We search for the biaxial strain in the (0001) plane that sets the density of In6Sb5N (P31m) to 6.279 g/cm³ within 0.020 g/cm³. Each run uses PET-OMAD-S in UPET. Calculations are available only at -3.6, -2.4, -1.2 and 0 %.

We begin with 0 %, which gives 5.985 g/cm³. The result to date is too low. The next step follows from the fact that stretching a crystal usually lowers its density. Setting -2.4 % gives 6.187 g/cm³. A linear estimate places the target near -3.5 %. The closest available setting is -3.6 %. The run gives 6.286 g/cm³. This is within the tolerance, so no further run is needed.